Target: a density of 8.699 g/cm³ ± 0.200 g/cm³, sought among 9 crystals of two elements. Each candidate is a separate PBEsol+D3(BJ) calculation in VASP. The candidates and their previously known mean atomic mass are listed here.

\begin{tabular}{lr}
\hline
candidate & mean atomic mass (u) \\
\hline
PbO2 (rutile) & 80 \\
ScAl3 (Cu3Au type) & 31 \\
PbSe (rock salt) & 143 \\
BAs (P4/mmm) & 43 \\
CaNi2 (cubic Laves) & 52 \\
InAs (zinc blende) & 95 \\
SnSe (Pnma) & 99 \\
La2O3 (P6/mmm) & 65 \\
WS2 (P-6m2) & 83 \\
\hline
\end{tabular}

Earlier work on crystals of two elements suggests that their mean atomic masses and densities mostly rise together, a higher mean atomic mass going with a higher density. That guided the selection here. A first calculation for ScAl3 returns 3.216 g/cm³. The value is below the target, so SnSe is chosen for its higher mean atomic mass of 99 u. Its result is 6.696 g/cm³. Taking the last two results as points on a straight line places the target at a mean atomic mass near 138 u. With 143 u, PbSe is the nearest remaining candidate. It gives 8.697 g/cm³. This crystal meets the target within the tolerance, and the search finished after three runs.